**Searching crystals of four elements for a chosen maximum zone-centre phonon frequency without LO shift**

This search runs through 15 crystals of four elements, one PBEsol calculation in SIESTA at a time, until a maximum zone-centre phonon frequency without LO shift of 587.4 cm⁻¹, within 20.0 cm⁻¹, turns up. Earlier work has calculated the bulk modulus for all candidates. The table lists them.

| candidate | structure | bulk modulus (GPa) |
|---|---|---|
| TlAgGeF6 | F-43m | 42.17 |
| ScGaCu2S4 | I-42m | 83.46 |
| NbCu3Te3Se | R3m | 34.63 |
| MgHgTeSe | R3m | 43.20 |
| ScTaSi2O8 | I-4m2 | 235.22 |
| AlGa2SbAs2 | P3m1 | 62.04 |
| Li2AlPTe | P4/mmm | 44.51 |
| AlGaSbAs | P3m1 | 60.69 |
| Li2TaSbO6 | R3 | 134.98 |
| CoPdSeO | R3m | 142.83 |
| Ba2AlSbO6 | P4/mmm | 149.15 |
| Li2AlGaGe2 | R3m | 58.26 |
| RbBa2PCl2 | P-6m2 | 27.56 |
| Ba2TaAlO6 | P4/mmm | 171.24 |
| YScInN3 | I4mm | 173.93 |

The search draws on a trend in earlier results for crystals of four elements. Those with a higher bulk modulus mostly show a higher maximum zone-centre phonon frequency without LO shift. We begin with Li2AlPTe, which gives 455.5 cm⁻¹. That is too low, so we pick a crystal with a higher bulk modulus: ScGaCu2S4, with 83.46 GPa. It gives 372.1 cm⁻¹. Against expectation, ScGaCu2S4 takes the result further from the target. The bulk modulus clearly does not settle everything, and the search goes on. Since the value lies below the target, we choose CoPdSeO for its higher bulk modulus, 142.83 GPa. Its result is 585.8 cm⁻¹. This crystal fits the target, and the search finishes after three runs.